Which of these 15 crystals that contain nitrogen has an effective hole mass of 4.06 mₑ, within 0.05 mₑ? I calculated the effective hole mass one candidate at a time with r2SCAN+rVV10 in VASP. The geometries used here were relaxed with PBEsol first. For each candidate, the minimum direct gap from earlier calculations is as follows.

| candidate | minimum direct gap (eV) |
|---|---|
| YScAl2N4 (Pmm2) | 1.345 |
| YScN2 (P3m1) | 0.993 |
| TaNbN2 (Imm2) | 0.850 |
| YAl2GaN4 (Cm) | 3.169 |
| ScInN2 (P3m1) | 2.155 |
| CsCSN (Pnma) | 4.610 |
| Y2ScGaN4 (R3m) | 1.765 |
| Mg2SiGeN4 (P2_1) | 4.167 |
| YAl2InN4 (P-42m) | 2.327 |
| ScAlN2 (R-3m) | 3.056 |
| Hf3Si3N8 (R3) | 3.210 |
| Y2Sc2AlN5 (R3m) | 1.383 |
| ScAlGaN3 (Imm2) | 2.546 |
| Si2GeN4 (R3m) | 3.150 |
| ScGaN2 (P3m1) | 1.944 |

For crystals that contain nitrogen, previous results show the effective hole mass is mostly larger where the minimum direct gap is larger. We use this to pick the next candidate.

Starting with ScGaN2, the calculated effective hole mass is 0.67 mₑ. The result is below the target, so the next candidate should have a larger minimum direct gap. CsCSN has 4.610 eV and comes out at 4.06 mₑ. That is the one. Finished after two runs.